### Strain along [010] under uniaxial stress needed for a chosen density in Nb2Mo2CN3 (P2/m)

Question: at which strain along [010] under uniaxial stress does the density of Nb2Mo2CN3 (P2/m) reach 8.326 g/cm³, within 0.006 g/cm³? We answer this with SevenNet-0 calculations in SevenNet. The list of possible settings is fixed: -2, -1, 0, +1 and +2 %. Runs at other settings are not possible.

The first run, at +2 %, gives 8.267 g/cm³. The last result is too low. The relevant physics is that stretching a crystal usually lowers its density. +1 % lies on the side this suggests. Its result is 8.297 g/cm³. A linear estimate from the last two points puts the target near 0.0 %. We run 0 %, the closest setting. It gives 8.328 g/cm³. That is within the tolerance of the target. The search ends here.